Finding the biaxial strain in the (001) plane that gives Hf2Ti2NbC5 (Imm2) the wanted volume per atom

Goal: the biaxial strain in the (001) plane that brings the volume per atom of Hf2Ti2NbC5 (Imm2) to 11.12 Å³, within 0.03 Å³. Each run is a calculation with r2SCAN in VASP. For reference, the settings that can be run are -1, 0, +1 and +2 %. Values in between cannot be computed directly.

Starting at +1 %, the calculation gives 11.49 Å³.

The value so far is too high. Since stretching a crystal usually gives it more volume, the next run moves to 0 %, which gives 11.31 Å³.

The straight line through the two latest points crosses the target at roughly -1.1 %. At -1 %, the nearest setting, the value is 11.14 Å³.

The target of 11.12 Å³ is now met within the tolerance, so the search ends after three runs.